**Finding a crystal among crystals that contain zinc that has the wanted isotopically pure lattice thermal conductivity at 300 K**

Question: which of 8 crystals that contain zinc reaches an isotopically pure lattice thermal conductivity at 300 K of 42.5 W/(m K), to within 0.6 W/(m K)? Candidates are run one after another with r2SCAN in the unnamed plane-wave code.

The transverse speed of sound of every candidate is already known from earlier calculations:

<table>
<tr><th>candidate</th><th>structure</th><th>transverse speed of sound (km/s)</th></tr>
<tr><td>ZnCdO2</td><td>P3m1</td><td>1.99</td></tr>
<tr><td>ZnCd3Te2Se2</td><td>P3m1</td><td>1.63</td></tr>
<tr><td>ZnGeAs2</td><td>I-42d</td><td>2.88</td></tr>
<tr><td>Zn3TeS2</td><td>P3m1</td><td>2.54</td></tr>
<tr><td>ZnS</td><td>wurtzite</td><td>2.92</td></tr>
<tr><td>Zn2SiGeAs4</td><td>I-4</td><td>3.03</td></tr>
<tr><td>ZnCdO2</td><td>P-4m2</td><td>2.00</td></tr>
<tr><td>ZnCu2GeTe4</td><td>I-42m</td><td>2.10</td></tr>
</table>

For crystals that contain zinc, earlier results point to a rule: a higher transverse speed of sound usually means a higher isotopically pure lattice thermal conductivity at 300 K. That guides the choice of candidates. A first calculation for ZnCu2GeTe4 gives an isotopically pure lattice thermal conductivity at 300 K of 10.4 W/(m K). The result is below the target, so the next candidate should have a higher transverse speed of sound. ZnS, with 2.92 km/s, comes out at 42.3 W/(m K). This is the crystal the search was after, found after two runs.